Let's search 8 films with (11-20) faces for one whose surface energy comes to 1.099 J/m², within 0.060 J/m², calculating one candidate at a time with PET-OMAD-S in UPET 0.3.1. The table below lists the mean nearest-neighbour distance of each candidate, known from earlier calculations.

```json
[
  {"candidate": "WN(11-20)", "crystal structure": "WC type", "film": "4.3 Å", "mean nearest-neighbour distance (Å)": 2.081},
  {"candidate": "ScInN2(11-20)", "crystal structure": "R-3m", "film": "8.2 Å", "mean nearest-neighbour distance (Å)": 2.166},
  {"candidate": "NbMoN2(11-20)", "crystal structure": "P-6m2", "film": "4.4 Å", "mean nearest-neighbour distance (Å)": 2.006},
  {"candidate": "MgSnSeS(11-20)", "crystal structure": "R3m", "film": "7.8 Å", "mean nearest-neighbour distance (Å)": 2.522},
  {"candidate": "MgScGaO4(11-20)", "crystal structure": "R3m", "film": "6.7 Å", "mean nearest-neighbour distance (Å)": 1.924},
  {"candidate": "TiS(11-20)", "crystal structure": "WC type", "film": "11.3 Å", "mean nearest-neighbour distance (Å)": 2.414},
  {"candidate": "AlGaSbP(11-20)", "crystal structure": "R3m", "film": "8.3 Å", "mean nearest-neighbour distance (Å)": 2.425},
  {"candidate": "Mg2Sn2As3(11-20)", "crystal structure": "R3m", "film": "6.1 Å", "mean nearest-neighbour distance (Å)": 2.659}
]
```

Because earlier results for films with (11-20) faces show a larger mean nearest-neighbour distance mostly paired with a lower surface energy, the mean nearest-neighbour distance guides which candidate to try.

1. We start with MgSnSeS(11-20), whose surface energy comes out as 0.426 J/m².
2. Below the target. Next is ScInN2(11-20), whose mean nearest-neighbour distance is smaller at 2.166 Å, giving 2.171 J/m².
3. If the change between the last two results were linear, the target would sit at a mean nearest-neighbour distance of about 2.385 Å. Among those left, TiS(11-20) is closest at 2.414 Å. It gives 1.768 J/m².
4. That is too high, so a crystal with a larger mean nearest-neighbour distance comes next: AlGaSbP(11-20), with a mean nearest-neighbour distance of 2.425 Å. It gives 0.549 J/m².

So this is where the search ends up after four runs. From the results so far and the rule we used to steer it, the crystal we want should have a mean nearest-neighbour distance between 2.414 Å and 2.425 Å, with 1.099 J/m² as the goal. None of the candidates we haven't tried yet falls inside that range. The closest result was for AlGaSbP(11-20), at 0.549 J/m².